Here we search for the strain along [11-20] under uniaxial stress that brings the density of Pb7Se3S4 (R-3m) to 7.71 g/cm³ within 0.01 g/cm³, using PBE in CP2K. We can only run the calculation at the following settings: -3, -2, -1 and 0 %.

We start at 0 % and obtain 7.61 g/cm³. At this point the value is too low. Recall that stretching a crystal usually lowers its density. Following this, we move to -2 %, which gives 7.67 g/cm³. A linear estimate from the last two runs puts the target near -3.3 %. We run at -3 %, the closest available setting, and get 7.71 g/cm³. This is close enough to 7.71 g/cm³, so the search is complete after three runs.

All the runs above appear in the table below, in the order in which they were performed.

| strain (%) | density (g/cm³) |
|---|---|
| 0 | 7.61 |
| -2 | 7.67 |
| -3 | 7.71 |